Which of 14 films with (010) faces has an ionisation energy of 8.04 eV, within 0.10 eV? To answer this, PBE0@PBE calculations are run in GPAW on one candidate after another. Before these calculations, the structures were relaxed with a different method, PBEsol. For each candidate, the band gap is already known from earlier calculations. These values are listed below.

| candidate | crystal structure | film | band gap (eV) |
|---|---|---|---|
| CaZnF4(010) | Cmmm | 7.1 Å | 8.104 |
| Al3AsP2(010) | Imm2 | 17.6 Å | 2.256 |
| Ta2O5(010) | Pmmn | 6.5 Å | 4.460 |
| ZrO2(010) | P2_1/c | 10.4 Å | 4.190 |
| LiGaS2(010) | Pna2_1 | 3.9 Å | 5.003 |
| CsGaSe3(010) | P2_1/c | 6.4 Å | 3.768 |
| Zn2Cd2TeSe3(010) | Cm | 8.4 Å | 3.141 |
| GaAlAs2(010) | Pmc2_1 | 6.9 Å | 2.728 |
| Zn4SeS3(010) | Cm | 9.6 Å | 4.331 |
| BaCl2(010) | Pnma | 9.3 Å | 7.063 |
| SnSiO4(010) | Cmmm | 9.7 Å | 3.803 |
| Na2CdSnSe4(010) | C2/m | 4.0 Å | 3.649 |
| GaInN2(010) | Pmc2_1 | 17.5 Å | 2.089 |
| Si2N2O(010) | Cmc2_1 | 5.5 Å | 4.819 |

For films with (010) faces, it is known from earlier results that the band gap and the ionisation energy mostly rise together: those with a larger band gap tend to have a higher ionisation energy. This served as a guide in choosing.

The first candidate is ZrO2(010), and its ionisation energy comes out as 5.16 eV. The value falls short of the target, and the search therefore moves to a larger band gap. For CaZnF4(010), with a band gap of 8.104 eV, the result is 10.51 eV. Since the result lies above the target, the next candidate should have a smaller band gap. This is Si2N2O(010), with 4.819 eV, and its calculation gives 7.67 eV. A linear estimate from the two most recent results places the target near a band gap of 5.247 eV. Among the crystals left, LiGaS2(010), with 5.003 eV, is closest and yields 7.71 eV. Since the result lies below the target, the next candidate should have a larger band gap. This is BaCl2(010), with 7.063 eV, and its calculation gives 8.05 eV. Since this lies within the tolerance, the crystal in question is the one sought, and the search stops after five runs.